### Tuning the volume per atom of BaAlSiH (P3m1) by strain along [0001] under uniaxial stress

For BaAlSiH (P3m1), the volume per atom should reach 20.029 Å³, give or take 0.020 Å³. The setting varied is the strain along [0001] under uniaxial stress, and each run uses PBEsol in Quantum ESPRESSO 7.5. Runs are available only at the following settings: -2.4, -1.6, -0.8 and 0 %.

At -0.8 %, the starting point, the result is 20.237 Å³. The value so far is too high. Since stretching a crystal usually gives it more volume, the next setting to try is -2.4 %, and it gives 20.022 Å³. This is close enough to 20.029 Å³, so no further runs are needed. To hit 20.029 Å³ exactly, interpolation between the runs gives a setting of about -2.348 %.